## A screen of crystals with the Heusler structure for a chosen longitudinal speed of sound

Among 12 crystals with the Heusler structure, we look for a longitudinal speed of sound of 3.87 km/s, allowing a tolerance of 0.20 km/s. The longitudinal speed of sound is computed with MACE-MPA-0 in MACE, one candidate at a time. The following table gives the mean atomic mass, which is known for all candidates.

| candidate | mean atomic mass (u) |
|---|---|
| VMn2Tl | 91.3 |
| Lu2MgAl | 100.3 |
| VAlFe2 | 47.4 |
| NbAlFe2 | 57.9 |
| LiMg2Ag | 40.9 |
| InFeCo2 | 72.1 |
| Ca2LiTl | 72.9 |
| TmInAu2 | 169.4 |
| TaAlFe2 | 79.9 |
| MgNi2Ge | 53.6 |
| Al2NiRu | 53.4 |
| Ca2LiIn | 50.5 |

In crystals with the Heusler structure, as earlier results show, those with a higher mean atomic mass mostly have a lower longitudinal speed of sound. The search is directed accordingly. Starting with MgNi2Ge, we obtain a longitudinal speed of sound of 4.92 km/s. Since the result is too high, the next candidate should have a higher mean atomic mass. We choose TaAlFe2, with 79.9 u, and obtain 6.37 km/s. Against the expected trend, TaAlFe2 moves the result away from the target, which shows that the mean atomic mass is not all that counts. We continue the search. With the result above the target, we continue with TmInAu2, whose mean atomic mass is higher at 169.4 u. It gives 3.08 km/s. Because this is too low, the search moves to Lu2MgAl, a crystal with a lower mean atomic mass of 100.3 u. Its result is 3.84 km/s. With this result, the crystal sought has been found, after four runs in total.